Choice of a crystal with a prescribed formation energy from crystals of space group I-42d

To find which of 9 crystals of space group I-42d has a formation energy of -0.47 eV/atom within 0.03 eV/atom, I calculated the candidates one by one using VASP at the N12 level. For each candidate, the volume per atom was already available from earlier calculations. These values are as follows.

```
candidate,volume per atom (Å³)
MgGeAs2,24.2
MgGeBi2,34.5
LiGaSe2,23.1
ZnGeAs2,22.3
MgGeSb2,30.9
ZnSnSb2,31.3
Zn2SeS,20.8
AlAuS2,20.3
Cd2SeS,26.5
```

Earlier results show a tendency among crystals of space group I-42d: a larger volume per atom mostly goes with a higher formation energy. This served as a guide for the choice.

I began with MgGeBi2, which gave 0.20 eV/atom. With the result too high, a smaller volume per atom was called for, and MgGeAs2 (24.2 Å³) came next, giving -0.17 eV/atom. The value was too high. AlAuS2 has a smaller volume per atom (20.3 Å³) and gave -0.48 eV/atom. That places the crystal within the tolerance, and the search among the candidates ended there.